### Selection of crystals that contain silicon by minimum direct gap

Among 10 crystals that contain silicon, one is sought whose minimum direct gap equals 1.80 eV, to within 0.10 eV. Candidates are calculated one after another with TASK, using GPAW. The atomic positions and cell shapes were taken from earlier relaxations carried out with PBEsol. Each candidate's mean atomic mass has been determined previously and is shown below.

```
candidate              mean atomic mass (u)
Si4GePb (Imm2)                        65.36
Si4PbC5 (I-4m2)                       37.96
SiGeSn2O8 (Pmmm)                      38.84
HfSiC2 (P3m1)                         57.65
Li2HgSiTe3S (Cm)                      82.18
HfSi5N8 (I-4)                         30.78
Si7Sn (R3)                            39.41
TiNiSi (half-Heusler)                 44.88
SiGePbN4 (I2_12_12_1)                 51.99
SiO2 (fluorite)                       20.03
```

Prior results for crystals that contain silicon suggest that the minimum direct gap is mostly smaller where the mean atomic mass is higher, and the search makes use of this relation.

The initial candidate, Si4GePb, gives a value of 0.43 eV. Because this value is below the target, the next calculation concerns TiNiSi, whose mean atomic mass is lower, at 44.88 u. It returns 1.83 eV. With this value the search is complete, as this crystal meets the requirement.